## A wanted density among crystals of space group R-3m

One candidate at a time, MACE-MPA-0 calculations in MACE 0.3.16 give the density of 10 crystals of space group R-3m until one reaches 4.04 g/cm³, within 0.20 g/cm³. Candidates with their known mean atomic mass:

```
candidate	mean atomic mass (u)
InAuO2	86
ScAgSe2	78
Zr3Si3N8	34
KSbO2	48
LiInAg6O4	69
Sn4P3	81
Al3Ni	35
Pb7Se5S2	136
Hf2Al3Ir	105
Hf2FePt3	166
```

The choice rests on earlier results for crystals of space group R-3m. There, the density is mostly higher where the mean atomic mass is higher.

To begin, ScAgSe2 was calculated. It gives 5.71 g/cm³. To bring the value down, the next candidate has a lower mean atomic mass: LiInAg6O4 (69 u). It returns 6.19 g/cm³. Mean atomic mass pointed one way, but the result for LiInAg6O4 went the other. The rule of thumb has limits. To bring the value down, the next candidate has a lower mean atomic mass: KSbO2 (48 u). It returns 4.62 g/cm³. The last two points suggest, on a straight line, a mean atomic mass of about 40 u. With 35 u, Al3Ni is the closest remaining choice, giving 4.01 g/cm³. That matches 4.04 g/cm³ within the tolerance, so this is the crystal.